Problem: determine the biaxial strain in the (001) plane that gives Co7Ni (Pmm2) an in-plane stress of -6.435 GPa ± 0.500 GPa. Method: r2SCAN, as run in VASP. For this question, the available settings are -1.5, -0.75, +0.75 and +1.5 % only.

Starting at +1.5 %, the calculation gives 4.537 GPa. Result so far: too high. Physical basis for the next step: more stretching needs more tensile stress. Next setting: -0.75 %, giving -2.851 GPa. A linear estimate gives about -1.84 %. The next run uses the nearest available setting, -1.5 %, and yields -6.090 GPa. The target is reached within the tolerance after three runs, and the search ends here.